For GaSbBr6 (single layer) I look for the biaxial strain in its plane at which the band gap comes to 3.053 eV, within 0.004 eV, using HSE06@PBE calculations in GPAW. Before these calculations, the structures had been relaxed with another method, namely PBE. Keep in mind that the only settings I am able to compute are 0, +1.5, +3 and +6 %.

My first calculation is at 0 %. It gives 2.951 eV.

Since the first run sat at the edge of the range and fell short, I can only move in one direction. I take +1.5 % and obtain 3.015 eV.

A linear estimate based on the last two runs points to about +2.4 %. At +3 %, the nearest available setting, the result is 3.041 eV.

The last step went the right way but not far enough, so I go on to +6 %. This gives 3.051 eV.

This is close enough to the target of 3.053 eV, and the search ends after four runs.